Which of 8 crystals with the wurtzite structure has a minimum direct gap of 1.173 eV, within 0.100 eV? The minimum direct gap is calculated for one candidate at a time with SCAN in VASP. The mean atomic mass of each candidate is already known and is listed below.

```
candidate  mean atomic mass (u)
AlP                          29
AlSb                         74
InP                          73
AlAs                         51
MgO                          20
AgCl                         72
ZnO                          41
AlN                          20
```

The choice of the next candidate follows a tendency seen in earlier results for crystals with the wurtzite structure, where a higher mean atomic mass mostly goes with a smaller minimum direct gap.

A first calculation for MgO yields 4.203 eV. Since the result is too high, the next candidate should have a higher mean atomic mass. We choose AgCl, with 72 u, and obtain 1.512 eV. The result lies above the target. Moving to a higher mean atomic mass, we calculate AlSb (mean atomic mass 74 u) and find 1.268 eV. This crystal matches the target of 1.173 eV within the tolerance and is the one that was looked for.